Tuning the minimum direct gap of ZrS2 (CdI2 type) by number of layers

For ZrS2 (CdI2 type), the number of layers is sought at which the minimum direct gap equals 1.534 eV to within 0.005 eV. The runs are done with LDA in Quantum ESPRESSO. Before these calculations, all structures had been relaxed with r2SCAN+D3(BJ). The available settings are limited to 1, 2, 3 and 5 layers.

Starting at 5 layers gives a value of 1.488 eV. Run one, at the end of the available range, fell short of the target. This left settings on a single side only. The next choice was 2 layers, with a result of 1.548 eV. With the target between the values at 2 layers and 5 layers, the run at 3 layers comes next and gives 1.533 eV. The value is close enough to the target, so no further run is needed. The search took three runs.